### Determination of the biaxial strain in the (0001) plane at which MoTeSe (P6_3mc) attains a specified density

At what biaxial strain in the (0001) plane does the density of MoTeSe (P6_3mc) reach 7.561 g/cm³, within 0.010 g/cm³? Calculations with PBE+D3(BJ) in VASP are used to answer this. Results can be obtained at -1, -0.5, 0, +0.5 and +1 % and at no other setting.

A first run at 0 % gives 7.683 g/cm³.

It is known that stretching a crystal usually lowers its density. With the current value too high, the appropriate next setting is therefore +1 %, giving 7.564 g/cm³. This falls within the tolerance of the target, so the search ends.